This section searches 10 crystals that contain aluminium for a density of 2.689 g/cm³, with a tolerance of 0.090 g/cm³. Each candidate is calculated in turn with GFN1-xTB using tblite 0.8.0.

Each candidate's mean atomic mass is known in advance and appears in the following table.

| candidate | mean atomic mass (u) |
|---|---|
| Al2InP3 (Imm2) | 44 |
| Al3Ga2BAs6 (P31m) | 57 |
| AlGa4As5 (I-4m2) | 68 |
| Al6GaBAs8 (P3m1) | 53 |
| AlGa4InAs3P3 (P1) | 62 |
| AlGa2In2P5 (I-4m2) | 55 |
| AlB7N8 (P-6m2) | 13 |
| Ga3AlAs4 (Cm) | 67 |
| Al2Ga3InP6 (Cm) | 47 |
| Al5AsP4 (I-4) | 33 |

Within crystals that contain aluminium, earlier results link a higher mean atomic mass to a higher density in most cases. The candidates are chosen accordingly.

Starting with AlGa2In2P5, the density is found to be 3.886 g/cm³. Too high a value calls for a lower mean atomic mass, so Al5AsP4 (33 u) follows. It gives 2.585 g/cm³. Too low a value calls for a higher mean atomic mass, so Al2InP3 (44 u) follows. It gives 3.153 g/cm³. No untried candidate has a mean atomic mass between 33 u and 44 u, which is the range that the guiding rule and the results so far indicate for the wanted crystal. The search therefore stops at this point. Its closest result was the value of 2.585 g/cm³ for Al5AsP4.